The target is a minimum direct gap of 1.1 eV, within 0.2 eV. There are 10 crystals of three elements to choose from. Each is calculated in turn with revTPSS in VASP. Relaxation of the structures was done earlier, with r2SCAN+rVV10.

The following table lists the candidates with their mean atomic mass, known beforehand.

```
candidate          mean atomic mass (u)
AlBN2 (Pmm2)                       16.5
CdH2O2 (P-3m1)                     29.3
MgH2O2 (P-3m1)                     11.7
Ge2Bi2Te5 (P-3m1)                 133.5
SnPbO2 (Pmma)                      89.5
AlB2N3 (C2/m)                      15.1
Pb2SeS (P4/nmm)                   131.4
CaH2O2 (P-3m1)                     14.8
Ge2SeS (Pmn2_1)                    64.1
GeBi2Te4 (R-3m)                   143.0
```

For crystals of three elements, earlier results link the mean atomic mass and the minimum direct gap. A higher mean atomic mass mostly means a smaller minimum direct gap. The choice of candidates follows this rule.

We start with MgH2O2, which gives 4.8 eV. This is too high, so the next candidate has a higher mean atomic mass: Pb2SeS, with 131.4 u. It gives 0.3 eV. Too low. A crystal with a lower mean atomic mass is next. SnPbO2 has 89.5 u and gives 0.3 eV. This is too low, so the next candidate has a lower mean atomic mass: Ge2SeS, with 64.1 u. It gives 1.1 eV. This crystal is the one we looked for. The search ends here.